Task: among 11 crystals that contain tungsten, find one with a formation energy of -0.5434 eV/atom to within 0.0200 eV/atom. Candidates are calculated one after another with PBE+D3(BJ) in VASP.

For a start, here is the mean nearest-neighbour distance of each candidate from earlier calculations.

```
candidate           mean nearest-neighbour distance (Å)
WMo3Se2S6 (Pm)                                    2.420
W2Mo2Se3S5 (Pm)                                   2.432
W2TeSe3 (P2_1/m)                                  2.568
Nb3WSe8 (Imm2)                                    2.570
W3MoS8 (Imm2)                                     2.404
Ti2NbWS8 (P-6m2)                                  2.428
ReWSe2S2 (P-3m1)                                  2.443
W2Mo2Te3Se5 (P3m1)                                2.584
TiVW2S8 (Pmm2)                                    2.380
NbW3Te4S4 (R3m)                                   2.522
PtW3Se6S2 (P3m1)                                  2.503
```

Among crystals that contain tungsten, a larger mean nearest-neighbour distance mostly goes with a higher formation energy in earlier results. We use that to guide the choice.

First candidate: W2TeSe3, with a formation energy of -0.4168 eV/atom.

The last result is above the target, so the search moves to a smaller mean nearest-neighbour distance. NbW3Te4S4, with 2.522 Å, gives -0.5387 eV/atom.

So this crystal is the one the search was after. Done after two runs.